The task is to find, among 13 crystals of space group R3 that contain sulfur, one with a minimum direct gap of 2.15 eV, within 0.04 eV. Candidates are calculated one after another with PBEsol in Quantum ESPRESSO. Each candidate is listed with its mean atomic mass, which is known beforehand.

```
candidate	mean atomic mass (u)
ZnCd5S6	68
ScAl2InS6	41
Li2ZrSO6	23
ScAl2GaS6	36
ScGa2InS6	49
Al2GaInS6	43
Li2TaNbS6	48
Mg2GeSnS6	43
Sc2AlGaS6	38
ScAlGa2S6	40
Al3GaS6	34
Li2TaVS6	44
Li2Nb2S3O3	34
```

For crystals of space group R3 that contain sulfur, earlier results suggest that the minimum direct gap is mostly smaller where the mean atomic mass is higher. We use this as a guide.

Starting with Li2TaNbS6, we obtain 1.13 eV.

The result is too low. Going to a lower mean atomic mass leads us to Al3GaS6 (mean atomic mass 34 u), with a result of 2.14 eV.

This matches the target of 2.15 eV within the tolerance, so this crystal is the one we were looking for, found after two runs.